Suppose we need a crystal with an elastic constant C13 of 56 GPa, within 5 GPa, and we have 11 crystals of space group I-4m2 to choose from. The elastic constant C13 is calculated with PBE in the unnamed code, one candidate at a time.

The table below lists the volume per atom of all candidates, taken from calculations done earlier.

| candidate | volume per atom (Å³) |
|---|---|
| CsGaF4 | 21.83 |
| HfTiSi2O8 | 10.54 |
| In3Sb2As | 34.14 |
| GaIn4Bi5 | 38.88 |
| AlGa4Sb5 | 30.04 |
| Zn3TeS2 | 23.05 |
| HfSi2SnO8 | 11.06 |
| In3AsN2 | 19.88 |
| BeCd2Se2S | 23.94 |
| ZrZnAgC2 | 19.15 |
| GaIn4Sb5 | 35.22 |

To choose among the candidates, we rely on earlier results for crystals of space group I-4m2. In those, a larger volume per atom has mostly been accompanied by a lower elastic constant C13.

We begin with Zn3TeS2, whose elastic constant C13 comes out as 46 GPa.

To bring the value up toward the target, we pick a crystal with a smaller volume per atom, namely CsGaF4 with 21.83 Å³. It yields 7 GPa.

With CsGaF4, the value went the wrong way, so the volume per atom cannot be the only thing that counts. The search goes on. To bring the value up toward the target, we pick a crystal with a smaller volume per atom, namely HfTiSi2O8 with 10.54 Å³. It yields 150 GPa.

A linear estimate from the last two results gives a volume per atom of about 17.96 Å³. The closest remaining candidate is ZrZnAgC2, at 19.15 Å³. The result is 55 GPa.

So this is the crystal we were looking for, with a result close enough to 56 GPa. The search took four runs.